Calculations with PBEsol in GPAW were used to establish at which strain along [010] under uniaxial stress the volume per atom of Al2InSbAs2 (Imm2) comes to 26.54 Å³, with a tolerance of 0.01 Å³. The runs are restricted to the settings -0.8, 0, +0.8 and +1.6 %.

The search was started at 0 %, where a value of 26.35 Å³ was obtained. Because stretching a crystal usually gives it more volume, a result that is too low indicates on which side the next setting lies. +0.8 % was therefore run, giving 26.45 Å³. A straight line through the last two runs reaches the target at about +1.52 %. The nearest available setting, +1.6 %, gave 26.54 Å³. The target of 26.54 Å³ is thereby met within the tolerance, and the search was stopped.